Selecting from crystals of space group R32 by band gap

Runs with PBE in VASP 6.6.1 are used to find a crystal with a band gap of 1.3 eV, within 0.1 eV. There are 14 crystals of space group R32 to choose from, and they are calculated one at a time. The mean nearest-neighbour distance of each candidate is known from earlier calculations. The table lists these values.

| candidate | mean nearest-neighbour distance (Å) |
|---|---|
| Zn5Ge | 2.63 |
| BaSc2HfO6 | 2.07 |
| ZrIn2SnO6 | 2.10 |
| Sr3MgSi8 | 2.63 |
| Sc2PbB2S7 | 2.05 |
| Zn5Sn | 2.68 |
| NaLiNb2O6 | 2.03 |
| ZnSiO3 | 1.85 |
| Zn5Pb | 2.70 |
| LaIn2BO6 | 1.85 |
| LuAlO3 | 2.01 |
| Zn6TeSe5 | 2.63 |
| KLiNb2O6 | 2.09 |
| HgGeO3 | 2.02 |

The choice of candidates is guided by earlier results. For crystals of space group R32, those with a larger mean nearest-neighbour distance mostly have a smaller band gap.

1. The first candidate is Zn5Ge. Its band gap comes out as 0.0 eV.
2. The value is below the target. The next candidate should have a smaller mean nearest-neighbour distance. ZrIn2SnO6 has 2.10 Å, and it gives 1.3 eV.

The tolerance is met. The search ends after two runs.